Among 13 crystals of four elements, the aim was to find one with a band gap of 1.3 eV within 0.1 eV. The band gap was calculated for one candidate at a time with HSE06 in PySCF. The geometries used here were taken from earlier relaxations with r2SCAN. The search was guided by the known mean atomic mass of each candidate, given in the table below.

```
candidate   structure  mean atomic mass (u)
ZnHgTeS          P3m1                106.41
ZnCu2GeS4       I-42m                 49.17
AlInBiP          P3m1                 95.44
AlInAsP          Pmm2                 61.92
Cd4Te2SeS        Pmm2                101.98
AlInSbP           R3m                 73.63
Cd2Hg2SeS3       P3m1                100.14
YGa2BN4          P3m1                 36.90
AlIn2BN4           Pm                 40.43
AlInSbP          P3m1                 73.63
Hg2PbTe2Se       Imm2                157.09
Al2Ga2PN3          Pm                 33.30
Ge4Te2SeS        C2/m                 82.09
```

Candidates were selected using the trend found earlier for crystals of four elements: a higher mean atomic mass mostly came with a smaller band gap.

1. The initial candidate, YGa2BN4, gave a band gap of 2.6 eV.
2. As the last result was too high, the search moved to a higher mean atomic mass and took Cd2Hg2SeS3 (100.14 u), giving 0.6 eV.
3. Fitting a straight line to the last two points gave a mean atomic mass of roughly 78.01 u for the target. The candidate nearest to this, Ge4Te2SeS (82.09 u), gave 0.4 eV.
4. The rule of thumb failed for Ge4Te2SeS, whose result lay further from the target. The mean atomic mass alone was therefore not decisive, and the search went on. As the last result was too low, the search moved to a lower mean atomic mass and took ZnCu2GeS4 (49.17 u), giving 1.3 eV.

This crystal met the requirement, and the search ended after four runs.